Which of these 13 crystals of space group P3m1 has an elastic constant C13 of 66.3 GPa, give or take 3.0 GPa? One candidate at a time, PET-OMAD-S+D3(BJ) calculations in UPET 0.3.1 answer that. The table below lists the mean nearest-neighbour distance of each candidate, as known from earlier calculations.

```
candidate	mean nearest-neighbour distance (Å)
TiSi3C4	1.888
AlGaIn4N6	2.021
Al3AsPN	2.131
Sc5In3N8	2.131
Hf2Si3C5	1.942
W2Mo2TeSe6S	2.504
Si5PbC6	1.896
W4Te3Se5	2.563
AlGeP	2.352
Mg2ZnCdS4	2.385
AlGaIn4As6	2.520
Mg4SiSn3N8	1.932
AlGaIn4P6	2.431
```

To pick the next candidate, it helps that earlier results for crystals of space group P3m1 show the elastic constant C13 mostly falling as the mean nearest-neighbour distance rises: a larger mean nearest-neighbour distance tends to mean a lower elastic constant C13.

1. First up is Mg2ZnCdS4, which gives 47.1 GPa.
2. Too low. Moving to a smaller mean nearest-neighbour distance, the next candidate is Al3AsPN at 2.131 Å, giving 65.1 GPa.

It falls within the tolerance, so the crystal has been found.